The aim here is to find the strain along [010] under uniaxial stress that gives ScNbN2O (Cmmm) a minimum direct gap of 1.610 eV, within 0.009 eV. All runs use PW91, in GPAW 26.7.0. The crystal structures had been relaxed with PBE before these calculations. The available runs are limited to -1, 0, +1 and +2 %.

A first run is made at 0 %. The result is 1.548 eV. The value is too low. The direction is not yet known. A second run at +2 % gives 1.672 eV. By a linear estimate from the last two runs, the target lies at about +1.0 %. The next run is at +1 %, the closest setting. It gives 1.612 eV. That is within the tolerance, so no further run is needed.